Using SIESTA 5.4.2 with PBEsol+D3, the minimum direct gap was computed candidate by candidate to find which of 12 crystals that contain tellurium comes to 3.256 eV within 0.090 eV. Already available for all candidates is the mean atomic mass, as listed here.

```
candidate,mean atomic mass (u)
Li2Te (antifluorite),47.2
InBiTeSe2 (R3m),121.9
Cd3Te2S (I-4m2),104.1
Mg5Te4Se (I-4),71.1
Al4Te2SeS (P3m1),59.3
Mg2TeSe (Pmn2_1),63.8
MgCd2Te3 (P3m1),105.3
Zn4TeS3 (P3m1),60.7
MgCdTe2 (I-42d),98.0
BiSbTeSe2 (R3m),123.3
GaCuTeSe (I2_12_12_1),85.0
Zn3Te2S (I-4m2),80.6
```

In earlier results for crystals that contain tellurium, a higher mean atomic mass usually came with a smaller minimum direct gap. Candidates were selected with this in mind.

For Al4Te2SeS, the first candidate, the result is 1.145 eV.

Since the value falls short, a candidate with a lower mean atomic mass comes next. That is Li2Te (47.2 u), which gives 3.292 eV.

With 3.292 eV, Li2Te meets the target after two runs.